## Search over biaxial strain in the (001) plane for a chosen mean nearest-neighbour distance of Ta3CN2 (Amm2)

The aim was to find the biaxial strain in the (001) plane at which the mean nearest-neighbour distance of Ta3CN2 (Amm2) reached 2.0864 Å, within 0.0005 Å. Calculations with MACE-MPA-0 in MACE 0.3.16 were used. Runs were possible only at -1.5, -1, -0.5 and 0 %.

Run 1 was made at 0 % and gave 2.0931 Å. The value so far was too high. Since stretching a crystal usually moves its atoms apart, the next run used −0.5 %, which gave 2.0897 Å. From a straight line through the last two points, the target lay at about −0.99 %. A run at the nearest available setting, −1 %, returned 2.0865 Å. That met the target of 2.0864 Å within the tolerance, which closed the search.